A crystal with the wanted maximum zone-centre phonon frequency without LO shift among crystals that contain fluorine

The question was which of 9 crystals that contain fluorine has a maximum zone-centre phonon frequency without LO shift of 592.8 cm⁻¹, within 10.0 cm⁻¹. I calculated the maximum zone-centre phonon frequency without LO shift one candidate at a time with SevenNet-l3i5 in SevenNet.

Here is the mean nearest-neighbour distance for each candidate, taken from earlier calculations:

```
candidate	structure	mean nearest-neighbour distance (Å)
Eu3In2O5F2	I4/mmm	2.2993
SrCd2F6	P-3m1	2.3761
CsRb2ScF6	I4/m	2.3006
LuYF6	P2/m	2.2252
Cs2AuF4	I4/mmm	2.4598
AlCuF4	Cmmm	1.8790
KPbF3	cubic perovskite	2.6217
ZnCuF4	Cmmm	1.9732
CsBiF4	R-3m	2.4466
```

To choose, I relied on what earlier results show for crystals that contain fluorine: where the mean nearest-neighbour distance is larger, the maximum zone-centre phonon frequency without LO shift is mostly lower. First up was CsRb2ScF6, with a result of 471.8 cm⁻¹. Since the result was too low, I moved to a crystal with a smaller mean nearest-neighbour distance, ZnCuF4 (1.9732 Å), and got 461.6 cm⁻¹. That moved away from the target. So for ZnCuF4 the mean nearest-neighbour distance alone doesn't decide it. With the result too low, AlCuF4 came next because of its smaller mean nearest-neighbour distance (1.8790 Å). It gave 591.9 cm⁻¹. Since this is within the tolerance, this crystal is the answer, found after three runs.